## Adjusting the biaxial strain in the (10-10) plane to reach a target volume per atom in YSc2InN4 (R-3m)

Our goal is a volume per atom of 12.15 Å³ for YSc2InN4 (R-3m), within 0.03 Å³, and the setting we can change is the biaxial strain in the (10-10) plane. We find it by running PET-OMAD-S+D3(BJ) calculations in UPET. We cannot choose any setting we like here. The only ones we can run are -1, 0, +1 and +2 %.

To start, we run the calculation at 0 %. It gives 11.96 Å³. The value so far is too low. We know that stretching a crystal usually gives it more volume, so the next setting should lie on the side this points to. We try +1 %, which gives 12.13 Å³. So the answer is +1 %, where the value is 12.13 Å³. We reached the target of 12.15 Å³ in two runs.